The question is at which share of In replaced by Al the volume per atom of In8Sb7As (Fmm2) comes to 33.8 Å³, within 0.3 Å³. It was answered by calculations with PET-OMAD-S using UPET. Only the values 0, 25, 50, 87.5 and 100 % can be sampled in the calculations.

The search was begun at 100 %, where 28.3 Å³ was obtained.
Since the first run, at the outermost setting, gave too low a value, only one direction was left open. Accordingly, 87.5 % was examined next, and 28.9 Å³ was obtained.
The last step went in the right direction but not far enough, so the next run was made further on, at 25 %. It gave 32.2 Å³.
The direction proved correct but the step too small, and a further run at 0 % gave 33.8 Å³.
The value agrees with the target of 33.8 Å³ within the tolerance, and the search was therefore stopped after four runs.